Among crystals of two elements, a crystal with the right elastic constant C11

Which of 10 crystals of two elements has an elastic constant C11 of 369 GPa, within 10 GPa? To find out, the elastic constant C11 is calculated with CHGNet 0.3.0 in the chgnet package, one candidate at a time.

Each candidate's mean nearest-neighbour distance has been calculated before, and those values are collected below.

```json
[
  {"candidate": "MoSi2", "structure": "P6_222", "mean nearest-neighbour distance (Å)": 2.57},
  {"candidate": "NbB2", "structure": "P6/mmm", "mean nearest-neighbour distance (Å)": 2.02},
  {"candidate": "NiSn", "structure": "CsCl type", "mean nearest-neighbour distance (Å)": 2.77},
  {"candidate": "TiC", "structure": "rock salt", "mean nearest-neighbour distance (Å)": 2.17},
  {"candidate": "Mg2Pd", "structure": "antifluorite", "mean nearest-neighbour distance (Å)": 2.75},
  {"candidate": "ZnAg", "structure": "CsCl type", "mean nearest-neighbour distance (Å)": 2.76},
  {"candidate": "ScN", "structure": "rock salt", "mean nearest-neighbour distance (Å)": 2.26},
  {"candidate": "NbN", "structure": "WC type", "mean nearest-neighbour distance (Å)": 2.25},
  {"candidate": "LiAg", "structure": "CsCl type", "mean nearest-neighbour distance (Å)": 2.77},
  {"candidate": "SnO2", "structure": "rutile", "mean nearest-neighbour distance (Å)": 2.09}
]
```

Past results for crystals of two elements suggest that a larger mean nearest-neighbour distance mostly comes with a lower elastic constant C11. The search leans on that tendency when picking candidates.

The first candidate is LiAg, and its elastic constant C11 comes out at 35 GPa. Since the value is below the target, the search moves to a crystal with a smaller mean nearest-neighbour distance, namely SnO2 (2.09 Å), which gives 171 GPa. The result falls short, which calls for a crystal with a smaller mean nearest-neighbour distance. The choice falls on NbB2, at 2.02 Å, and the calculation gives 375 GPa. This is within the tolerance of the target value, so this crystal is the answer.